Search over the biaxial strain in the (0001) plane for CsGeCl3 (R3m), target minimum direct gap 2.31 eV, tolerance 0.01 eV. Method r2SCAN, program VASP. Before these calculations, each structure was relaxed with PBE. The calculations can be done at -1.5, -0.75, 0, +0.75 and +1.5 % and at no other settings.

Run 1, at 0 %, gives 2.42 eV.
Result too high, direction unknown from one point. Run at −0.75 % gives 2.37 eV.
Straight-line estimate: −1.65 %. Next run at the nearest available setting, −1.5 %. Result 2.32 eV.
That meets the target 2.31 eV within tolerance. Search stopped after three runs.